**Selecting from crystals that contain gallium by volume per atom**

This search goes through 11 crystals that contain gallium to find one whose volume per atom is 14.646 Å³, within 0.600 Å³. Candidates are run one at a time with MACE-MPA-0 in MACE 0.3.16. We already have the mean atomic mass for all candidates, as listed here.

```
candidate           mean atomic mass (u)
Ga3As2N (Imm2)                        62
ScGaIn2N4 (Pm)                        50
Ga3PN2 (I-4m2)                        45
GaInBiAs (Cm)                        117
AlGa2InO6 (Cm)                        38
AlGa3In4P8 (P3m1)                     59
Ga2InAs3 (Imm2)                       80
YAl2GaN4 (Pm)                         34
GaB2AsN4 (Pm)                         28
AlGa2In2As5 (Imm2)                    77
Ga4AsP3 (Amm2)                        56
```

To choose the next candidate, the workflow relies on earlier results for crystals that contain gallium: in these, a higher mean atomic mass mostly comes with a larger volume per atom.

The search begins with GaB2AsN4, whose volume per atom is 9.172 Å³. Since the value is too low, we pick ScGaIn2N4, whose mean atomic mass is higher at 50 u. The calculation gives 14.587 Å³. Its result is within the tolerance, so the search stops here with this crystal as the answer.